In this exercise, the volume per atom of 9 crystals of space group Cmmm is calculated one candidate at a time, using PET-OMat-S in UPET 0.3.1, until one comes within 0.20 Å³ of 15.50 Å³. Each candidate is listed below together with its mean atomic mass, which is known in advance.

```
candidate	mean atomic mass (u)
HfTa4NbC6	88.94
SrYCoO4	42.78
NiAg3	95.58
VW3	150.62
Mg3ZnO4	25.29
W3Mo	161.87
Cu3Ag	74.63
CdOs4PbB4	112.38
Mn4AlInB4	40.48
```

Previous work on crystals of space group Cmmm shows that a higher mean atomic mass mostly comes with a larger volume per atom, which gives us a sensible order in which to try the candidates.

The first candidate is W3Mo, whose volume per atom comes out at 16.08 Å³. Too high. A lower mean atomic mass should help, so VW3 is next, with a mean atomic mass of 150.62 u. It gives 15.52 Å³. The target of 15.50 Å³ is met within the tolerance, so this is the crystal we wanted.